Among 17 crystals of space group I-42d, I looked for one with a band gap of 0.8 eV to within 0.2 eV. The calculations were done with HSE06@PBE in GPAW 26.7.0, one candidate at a time. The relaxation of the structures was done separately, with PBEsol, before these calculations.

For every candidate the mean atomic mass is already available, as shown in the following table.

| candidate | mean atomic mass (u) |
|---|---|
| CdCN2 | 38.1 |
| CaLa2S4 | 63.7 |
| KInS2 | 54.5 |
| MgGeP2 | 39.7 |
| ZnGeP2 | 50.0 |
| GeSn2N4 | 52.3 |
| NaInS2 | 50.5 |
| SiC2N4 | 15.4 |
| BeSnP2 | 47.4 |
| LiInSe2 | 69.9 |
| Si2GeN4 | 26.4 |
| ZnGeN2 | 41.5 |
| In2AsP | 83.9 |
| MgHfN2 | 57.7 |
| Zn2SiO4 | 31.8 |
| SiPb2N4 | 71.2 |
| InAlSb2 | 96.3 |

For crystals of space group I-42d, earlier results suggest that the mean atomic mass and the band gap mostly move in opposite directions: a higher mean atomic mass tends to mean a smaller band gap. I chose the candidates with this in mind.

1. I started with KInS2, which gave 2.9 eV.
2. The value is too high, so the next choice was In2AsP, whose mean atomic mass is higher at 83.9 u. It came out at 0.8 eV.

Since that is close enough to 0.8 eV, this crystal is the one the search was meant to find, and the search ends after two runs.